The search covers 12 lanthanum-doped crystals that contain oxygen for a change in volume per atom of 5.080 % ± 0.300 %. Each candidate is calculated separately with MACE-MPA-0 in MACE.

The distance to the site's neighbours of each candidate is known from earlier calculations and is listed below.

```
candidate   crystal structure                      defect  mean distance to neighbours (Å)
SrCaO4                     C2  La-doped, cell of 54 atoms                           2.4866
Ba2SrTi3O9               Amm2  La-doped, cell of 30 atoms                           2.7790
BaSnO3       cubic perovskite  La-doped, cell of 40 atoms                           2.8270
BaTiO3                   Amm2  La-doped, cell of 30 atoms                           2.7955
MgZnO2                   P3m1  La-doped, cell of 32 atoms                           2.2572
Ba3ZrSn2O9             P4/mmm  La-doped, cell of 30 atoms                           2.9043
Sr2ZrTiO6                I4/m  La-doped, cell of 30 atoms                           2.8353
ZrHfO4                   Pban  La-doped, cell of 24 atoms                           2.4690
BaSrVSbO6               F-43m  La-doped, cell of 40 atoms                           2.7946
Sr2TiNbO6                I4/m  La-doped, cell of 30 atoms                           2.8117
CaCeZr2O7                Imma  La-doped, cell of 44 atoms                           2.4574
SrTaNO2                  C2/m  La-doped, cell of 40 atoms                           2.8438
```

In earlier results for lanthanum-doped crystals that contain oxygen, the distance to the site's neighbours and the change in volume per atom mostly move in opposite directions. A candidate with a larger distance to the site's neighbours is therefore expected to have a smaller change in volume per atom.

Starting with La-doped Ba2SrTi3O9, the calculated change in volume per atom is -1.965 %. The value is too low. La-doped MgZnO2, whose distance to the site's neighbours is smaller at 2.2572 Å, gives 5.742 %. The value is too high. La-doped ZrHfO4, whose distance to the site's neighbours is larger at 2.4690 Å, gives 5.258 %. The target is met within the tolerance, and this crystal ends the search.